Which of the crystals that contain bismuth has the target volume per atom?

Among 10 crystals that contain bismuth, we want one whose volume per atom comes to 24.1 Å³, within 0.5 Å³. Calculations run one candidate at a time with PBE in VASP. The mean atomic mass of each candidate is known beforehand and is shown below.

| candidate | structure | mean atomic mass (u) |
|---|---|---|
| Mg3BiSb | P4mm | 80.7 |
| Zn3Bi2 | P4mm | 122.8 |
| Ge3BiN | Pm-3m | 88.2 |
| BiAsTe2 | R-3m | 134.8 |
| BBi2 | cubic Laves | 142.9 |
| Bi3O | Cu3Au type | 160.7 |
| FeBiSe3 | cubic perovskite | 100.3 |
| SnBi4Te | P4/nmm | 180.4 |
| Bi2H3 | Pm-3m | 84.2 |
| Zr2BiN2 | P-6m2 | 83.9 |

In earlier results for crystals that contain bismuth, the ones whose mean atomic mass is higher mostly have a volume per atom that is larger, so the mean atomic mass is a useful guide here. The search begins with Ge3BiN. Its volume per atom is 19.4 Å³. Below the target. Zn3Bi2 has a higher mean atomic mass, 122.8 u, and gives 24.3 Å³. So this is the one, and no further candidates need checking.